## Screening crystals of two elements for a given minimum direct gap

Sought: a crystal among 13 crystals of two elements with a minimum direct gap of 3.81 eV, to within 0.20 eV. Calculations use mBJ in VASP, one candidate after another. The calculations start from structures already relaxed with PBEsol.

The table gives the mean atomic mass, already known, for every candidate.

| candidate | structure | mean atomic mass (u) |
|---|---|---|
| CO2 | P6_222 | 14.67 |
| MgO | zinc blende | 20.15 |
| HfO2 | P4_2/nmc | 70.16 |
| BaTe | rock salt | 132.47 |
| MgO | P6_3/mmc | 20.15 |
| AlN | WC type | 20.49 |
| PtS | P4_2/mmc | 113.57 |
| Ta2O5 | Pmm2 | 63.13 |
| IrF3 | R-3c | 62.30 |
| Lu2O3 | P-3m1 | 79.59 |
| Cs2S | Pnma | 99.29 |
| Li2S | Pnma | 15.31 |
| InP | zinc blende | 72.90 |

Earlier results for crystals of two elements show that those with a higher mean atomic mass mostly have a smaller minimum direct gap, and this guides the choice. HfO2 comes first. Its minimum direct gap is 6.47 eV. That lies above the target. Choosing a higher mean atomic mass leads to PtS, at 113.57 u, which gives 0.89 eV. By a straight line through the last two results, the target lies at a mean atomic mass of roughly 90.85 u. Next is Cs2S (99.29 u), with a result of 3.83 eV. Its result matches the target of 3.81 eV within the tolerance, and the search stops after three runs.